The aim was to find the pressure at which the lattice parameter a of NaScO2 (R-3m) reached 3.09 Å within 0.01 Å. This was determined from WC calculations in GPAW. The grid of settings comprised 0, 2, 4 and 8 GPa only.

Starting at 0 GPa, we obtained 3.15 Å.
Because pressure usually shortens the lattice parameters, and the result up to that point was too high, 4 GPa was chosen next. It gave 3.12 Å.
A linear estimate from the last two runs placed the target near 8.0 GPa, so the next run was made at 8 GPa, the closest available setting. It gave 3.10 Å.
The result met the target of 3.09 Å within the tolerance, so no further runs were made.

In the order of execution, the runs described in this section were as follows.

```
pressure (GPa)  a (Å)
0                3.15
4                3.12
8                3.10
```